## Effect of pressure on the lattice parameter a of Au4SnSb (R3)

This search finds the pressure that brings the lattice parameter a of Au4SnSb (R3) to 5.532 Å, with a tolerance of 0.005 Å. All runs were done with r2SCAN in VASP. Only the settings 0, 2, 4, 6 and 8 GPa can be used here, so any value in between has to be judged from these runs.

Run 1 is at 0 GPa and yields 5.559 Å. At this point the result is too high. It is known that pressure usually shortens the lattice parameters. Following that, the next run uses 2 GPa, and the value there is 5.529 Å. This falls inside the tolerance, so no further runs are needed. In total the search took two runs. An interpolation between the runs places an exact 5.532 Å at about 1.80 GPa.